At which pressure does BP (zinc blende) reach a volume per atom of 10.6 Å³, within 0.1 Å³? We settle this with PBEsol calculations done in Quantum ESPRESSO. We can run the calculation at 0, 5, 10 and 20 GPa, but not at settings between these values.

The search begins at 0 GPa, with a result of 11.5 Å³.

Our current value was too high. Physics helps here: pressure lowers the volume per atom. That fixes the side of the next setting, 10 GPa, and the run there gave 10.9 Å³.

The last step went the right way but not far enough, so the next run is at 20 GPa, further on. It gives 10.4 Å³.

The search ends without a match. The target, 10.6 Å³, falls between the results for the neighbouring settings 10 GPa and 20 GPa, and both lie outside the tolerance. We report 20 GPa, with 10.4 Å³, as the closest. A linear interpolation suggests the target would be reached at about 16.0 GPa.

Here is the full list of runs described in this section, in the order in which they were carried out.

| pressure (GPa) | volume per atom (Å³) |
|---|---|
| 0 | 11.5 |
| 10 | 10.9 |
| 20 | 10.4 |